## Screening of crystals that contain barium with respect to minimum direct gap

A crystal with a minimum direct gap of 1.268 eV, within 0.080 eV, was searched for among 10 crystals that contain barium. To this end, the minimum direct gap was computed with VASP, using PBEsol+U, for one candidate at a time.

Below, the mean nearest-neighbour distance known from earlier calculations is tabulated for each of the candidates.

| candidate | mean nearest-neighbour distance (Å) |
|---|---|
| BaSrTi2O6 (Fm-3m) | 2.1483 |
| BaSnO3 (cubic perovskite) | 2.2381 |
| BaHfAl2O6 (R32) | 1.9871 |
| BaTiAl2O6 (R32) | 1.9402 |
| Ba2TiSnO6 (P4/mmm) | 2.1831 |
| Ba3CdP2O (P4/mmm) | 2.5484 |
| Ba2HfTiO6 (Fm-3m) | 2.1886 |
| Ba2HfTiO6 (Amm2) | 2.1593 |
| Ba2ZrTiO6 (Amm2) | 2.1568 |
| BaZrAl2O6 (R32) | 1.9904 |

The choice of the next candidate was based on earlier results for crystals that contain barium, according to which a larger mean nearest-neighbour distance is mostly accompanied by a smaller minimum direct gap. The first candidate was Ba2HfTiO6 (Amm2), for which a minimum direct gap of 2.591 eV was obtained. As the value was too high, Ba3CdP2O was taken next because of its larger mean nearest-neighbour distance of 2.5484 Å. A value of 0.411 eV was obtained. The value being below the target, the next candidate was BaSnO3, which has a smaller mean nearest-neighbour distance (2.2381 Å). It gave 1.227 eV. This crystal matches the target of 1.268 eV within the tolerance and was accordingly taken as the result of the search.